The question is which of 11 crystals with the half-Heusler structure has a maximum atomic spin moment of 0.814 μB, to within 0.100 μB. The maximum atomic spin moment is calculated for one candidate at a time with PBE in VASP 6.6.1.

The mean nearest-neighbour distance of each candidate is known from earlier calculations:

\begin{tabular}{lr}
\hline
candidate & mean nearest-neighbour distance (Å) \\
\hline
ErAlAu & 2.867 \\
MoSO & 2.393 \\
TiFeSb & 2.580 \\
TiVSi & 2.600 \\
CoCuPt & 2.447 \\
MnNiSb & 2.559 \\
TiBrCl & 2.802 \\
MnPdSb & 2.692 \\
VNiSi & 2.374 \\
DyPtBi & 2.935 \\
MnPtSb & 2.697 \\
\hline
\end{tabular}

Previous results suggest that, for crystals with the half-Heusler structure, the maximum atomic spin moment is mostly larger where the mean nearest-neighbour distance is larger. Candidates are picked with this in mind. We begin with MnPtSb. Its maximum atomic spin moment is calculated as 3.873 μB. Above target, hence a candidate with a smaller mean nearest-neighbour distance: VNiSi, with 2.374 Å, giving 0.807 μB. This crystal is the one sought, and the search ends.